From 14 films that contain indium, find one with a band gap of 0.962 eV, to within 0.050 eV. Candidates are calculated singly with LDA in the unnamed plane-wave code. Earlier calculations give the following values of mean nearest-neighbour distance for the candidates.

```
candidate	crystal structure	film	mean nearest-neighbour distance (Å)
In3Sb2As(110)	–	14 Å, As at the surface	2.71
Al2GaInN4(100)	I-4	4.5 Å	1.79
Al3GaIn2As6(100)	C2/m	20.4 Å	2.60
In4Se3(100)	Pnnm	12.1 Å	2.73
ScInCdO4(11-20)	R3m	5.1 Å	2.02
YSc2In2N5(010)	Imm2	9.2 Å	2.23
InP(10-10)	wurtzite	14.2 Å	2.49
AlInP2(11-20)	R3m	9.9 Å	2.39
Ti2InAg(110)	P4mm	4.6 Å	2.60
InSb(110)	zinc blende	13.7 Å	2.78
Al3In2(111)	–	12 Å, In at the surface	2.84
GaIn3Te4(100)	I-42m	8.2 Å	2.81
InCuPI(11-20)	R3m	6.2 Å	2.35
In2S3(11-20)	R-3	9.7 Å	2.45
```

To choose the next candidate, use the trend seen earlier for films that contain indium: those with a larger mean nearest-neighbour distance mostly have a smaller band gap.

Starting with Al3GaIn2As6(100), the result is 0.000 eV.

To bring the value up, ScInCdO4(11-20) is taken next, since its mean nearest-neighbour distance is smaller (2.02 Å). The result is 1.432 eV.

Drawing a straight line through the last two results gives a mean nearest-neighbour distance of about 2.21 Å for the target. Next, then, is YSc2In2N5(010) (2.23 Å), with 0.940 eV.

This is the crystal that was looked for, so the search ends here.